Which of 11 films with (010) faces has an ionisation energy of 7.0 eV, within 0.1 eV? To answer this, the ionisation energy is calculated for one candidate at a time with PBEsol in GPAW. The table below gives the band gap of each candidate, taken from earlier calculations.

| candidate | crystal structure | film | band gap (eV) |
|---|---|---|---|
| Si2Sn(010) | Imm2 | 6.1 Å, H-capped | 1.0 |
| Sn2Sb2Te4Se(010) | Cm | 6.1 Å | 0.5 |
| TaNbO5(010) | Cm | 7.7 Å | 2.4 |
| Zn2BeSeS2(010) | Imm2 | 16.7 Å | 2.6 |
| SiGeN2O(010) | Cm | 6.0 Å | 1.9 |
| Si2CN4(010) | P2_1/m | 4.1 Å | 0.7 |
| YTaO4(010) | P2/c | 16.3 Å | 4.1 |
| MnSbS2Br(010) | C2/m | 3.8 Å | 1.0 |
| Al4SbAs2P(010) | Cm | 10.2 Å | 0.6 |
| Na2CdCl4(010) | Pbam | 5.9 Å | 4.0 |
| GaAgTeSe(010) | Cc | 4.3 Å | 2.0 |

The choice is guided by earlier results for films with (010) faces: within that group, those with a larger band gap mostly show a higher ionisation energy. For TaNbO5(010), the first candidate, the ionisation energy comes out at 6.5 eV. Since the result falls short of the target, Zn2BeSeS2(010) is chosen next for its larger band gap of 2.6 eV. Its value is 5.8 eV. With Zn2BeSeS2(010) the result moves the wrong way, so the band gap is only a rough guide. The search continues from here. Since the result falls short of the target, YTaO4(010) is chosen next for its larger band gap of 4.1 eV. Its value is 7.6 eV. The last two results, taken on a straight line, point to a band gap of about 3.6 eV. Of those still untried, Na2CdCl4(010) (4.0 eV) lies closest, and it gives 7.0 eV. This crystal matches the target within the tolerance and is the one sought.